At which biaxial strain in the (010) plane does the density of SrGa2Se4 (Cccm) come to 4.96 g/cm³, within 0.02 g/cm³? We answer this with PBEsol calculations in VASP. We can run the calculation at -1.2, 0, +1.2 and +2.4 %, and at no other setting.

We start at 0 %. The result is 4.93 g/cm³.

The value so far is too low. We know that stretching a crystal usually lowers its density. The next setting is therefore -1.2 %. It gives 5.01 g/cm³. Setting -1.2 % and setting 0 % sit next to each other. Their results enclose 4.96 g/cm³. Neither is within the tolerance. We report 0 %, which gives 4.93 g/cm³. The target would be reached at about -0.5 % by linear interpolation.